PBE calculations in VASP, done one candidate at a time, are used to find which of 11 crystals that contain indium has an effective hole mass within 0.07 mₑ of 0.78 mₑ.

The table below gives the band gap for each candidate, taken from earlier calculations.

| candidate | band gap (eV) |
|---|---|
| GaIn2P3 (C222_1) | 0.721 |
| YAl2InN4 (Pm) | 1.065 |
| ZrIn2SnO6 (R32) | 1.261 |
| Al5InN6 (C2/m) | 3.289 |
| ScGaInN3 (P-3m1) | 0.929 |
| Ga5InAs3P3 (P3m1) | 0.456 |
| AlGa2In3N6 (P3m1) | 0.296 |
| Al2GaInSb4 (I-42m) | 0.367 |
| ScAlIn2N4 (P2/c) | 1.713 |
| Al3InO6 (R32) | 3.479 |
| AlIn3B2N6 (P31m) | 0.767 |

The choice is guided by earlier results for crystals that contain indium, in which a larger band gap mostly goes with a larger effective hole mass. First, YAl2InN4 is calculated, with a result of 1.34 mₑ. Since the result is above the target, the next candidate should have a smaller band gap. We choose Al2GaInSb4 (0.367 eV), which gives 0.06 mₑ. We next take AlIn3B2N6, whose band gap of 0.767 eV is closest to the linear estimate of 0.760 eV from the last two results. It gives 0.35 mₑ. This is too low, so we move to a crystal with a larger band gap: ScGaInN3, with 0.929 eV. It gives 0.66 mₑ. After four runs, we stop the search without having found the crystal we were looking for. The rule we followed, together with the values obtained so far, places the wanted band gap between 0.929 eV and 1.065 eV. No candidate left on the list lies in that interval. The nearest value we obtained was 0.66 mₑ, for ScGaInN3.